This search covers 17 films with (11-20) faces that contain sulfur. It looks for an electron affinity of 4.1 eV, within 0.1 eV. Each run is an LDA calculation in SIESTA 5.4.2 for a single candidate. Before these calculations, all structures were relaxed with PBEsol.

For each candidate, the band gap was calculated earlier. The table below collects these values.

```
candidate         crystal structure    film  band gap (eV)
GeSnSeS(11-20)                  R3m   6.0 Å            0.5
Pb5SeS4(11-20)                 R-3m   4.2 Å            1.6
LiNbS3(11-20)                   R-3  12.3 Å            1.0
LiGaS2(11-20)                  P3m1  11.4 Å            1.5
Na3LiS4(11-20)                P-6m2   8.6 Å            1.2
ZnHgS2(11-20)                  P3m1   3.9 Å            2.6
Zn2SeS(11-20)                   R3m   5.8 Å            2.3
Zn3SeS2(11-20)                  R3m   7.7 Å            2.7
Pb2TeS(11-20)                  R-3m   4.4 Å            1.4
Zn2TeS(11-20)                   R3m   6.1 Å            1.8
Pb5Te2S3(11-20)                R-3m   8.6 Å            1.0
Zn3BeSeS3(11-20)                R3m   5.6 Å            2.2
PtTeS(11-20)                   P3m1   3.8 Å            0.7
Zn4CdS5(11-20)                  R3m   7.7 Å            2.6
CdHgTeS(11-20)                  R3m   4.4 Å            1.8
Zn5Se2S3(11-20)                 R3m   3.9 Å            3.3
InAgSeS(11-20)                  R3m   7.7 Å            1.1
```

Among films with (11-20) faces that contain sulfur, a larger band gap mostly goes with a smaller electron affinity. Earlier results show this. The search uses it as a guide.

Pb5Te2S3(11-20) is calculated first. It gives 3.8 eV.

The value lies below the target. So the next candidate should have a smaller band gap. PtTeS(11-20) is chosen, at 0.7 eV. Its result is 4.1 eV.

This crystal matches the target of 4.1 eV. The search is complete after two runs.